Calculations with MACE-MPA-0 in MACE 0.3.16 determine at which share of S replaced by As the lattice parameter c of KCrP2S7 (C2) reaches 6.5782 Å within 0.0060 Å. Computations were restricted to 0, 4.76, 7.14 and 14.29 %.

We start at 4.76 %, which gives 6.6216 Å.

The value is too high. Since a single run gives no direction, a second run follows at 0 %, giving 6.5769 Å. The result matches the target of 6.5782 Å within tolerance, and no further runs are needed.